## Finding the biaxial strain in the (0001) plane that gives ZrHfTi2Nb2N6 (P3m1) a set mean nearest-neighbour distance

We want the biaxial strain in the (0001) plane at which the mean nearest-neighbour distance of ZrHfTi2Nb2N6 (P3m1) reaches 2.1756 Å, within 0.0010 Å. MACE-MPA-0 calculations in MACE 0.3.16 answer this. Only a fixed set of settings is available: -2.4, -1.2, 0, +1.2 and +2.4 %.

We begin with +1.2 %. This gives 2.1897 Å. Physics points the way here: stretching a crystal usually moves its atoms apart. With the value too high, we pick 0 %. The result is 2.1824 Å.

We draw a straight line through the last two results. It hits the target near −1.1 %. We run at −1.2 %, the closest setting, and get 2.1749 Å. At −1.2 % we get 2.1749 Å. That meets the target, after three runs in total.